# Searching films that contain germanium for a target work function

Task: find which of 13 films that contain germanium has a work function of 4.717 eV within 0.050 eV, calculating the work function with PBE in VASP 6.6.1 for one candidate at a time.

The table lists the mean nearest-neighbour distance of every candidate, as known from earlier calculations.

```
candidate           crystal structure                     film  mean nearest-neighbour distance (Å)
NiGe(100)                        Pnma                    5.4 Å                               2.3599
NiPdGe(010)                      Amm2                    5.5 Å                               2.3981
Ni2Pd2PtSi2Ge(010)                  –  12 Å, Pt at the surface                               2.3719
ScAuGe(100)                    P4/nmm                    9.5 Å                               2.7235
WSiGe(100)                       I4mm                    8.2 Å                               2.5983
NbNi2Ge(100)                     Pmmn                    8.0 Å                               2.4563
La2GeC3(001)                        –  13 Å, Ge at the surface                               1.9265
Ni2SiGe(010)                   Pmn2_1                   16.2 Å                               2.3279
TiCuGe(100)                      Cmcm                    5.6 Å                               2.5180
MoSiGe(110)                      I4mm                    9.3 Å                               2.5706
EuGe2(11-20)                   P6/mmm                   11.0 Å                               2.7500
Mn2SiGe(100)                     P2_1                    9.3 Å                               2.3721
NiPtSiGe(010)                  P2_1/m                    5.4 Å                               2.3275
```

For films that contain germanium, earlier results link a larger mean nearest-neighbour distance mostly to a smaller work function. The next candidate is picked accordingly. The first candidate is MoSiGe(110), with a work function of 4.241 eV. Below the target, so a smaller mean nearest-neighbour distance is needed: NiGe(100), at 2.3599 Å, gives 4.444 eV. Too low. Next is NiPtSiGe(010), whose mean nearest-neighbour distance is smaller (2.3275 Å). Result: 4.685 eV. This crystal is therefore the answer, found after three runs.